Question: which of 12 crystals that contain selenium has an effective hole mass of 0.287 mₑ, within 0.020 mₑ? The effective hole mass is calculated for one candidate at a time, with HSE06 in the unnamed plane-wave code. Geometries come from an earlier relaxation with r2SCAN.

Earlier calculations give the minimum direct gap of each candidate:

\begin{tabular}{lr}
\hline
candidate & minimum direct gap (eV) \\
\hline
CdCu2SiTe3Se (Cm) & 1.222 \\
LaYSe3 (Pnma) & 2.854 \\
CdAg2SiSe4 (I-42m) & 1.429 \\
IrSnSe (P2\_1/c) & 1.368 \\
CdAg2GeSe4 (I-42m) & 0.846 \\
LaScSe3 (Pnma) & 2.256 \\
MgAg2SnSe4 (I-42m) & 1.016 \\
Cu2AgPSe4 (I-42m) & 1.250 \\
ScPSe2S2 (C2) & 1.910 \\
BeAg2SnSe4 (I-4) & 1.418 \\
LaInSe3 (Pnma) & 1.608 \\
CdCu2SiSeS3 (Cm) & 2.091 \\
\hline
\end{tabular}

Guide for the choice: in earlier results for crystals that contain selenium, minimum direct gap and effective hole mass mostly rise together.

First candidate: LaInSe3, with an effective hole mass of 0.423 mₑ.

To bring the value down, IrSnSe is chosen (minimum direct gap 1.368 eV, smaller). Result: 0.313 mₑ.

Linear estimate: target at a minimum direct gap near 1.311 eV. Of the remaining candidates, Cu2AgPSe4 at 1.250 eV comes closest. Result: 0.273 mₑ.

Close enough to 0.287 mₑ, so this crystal is the answer. Stopped after three runs.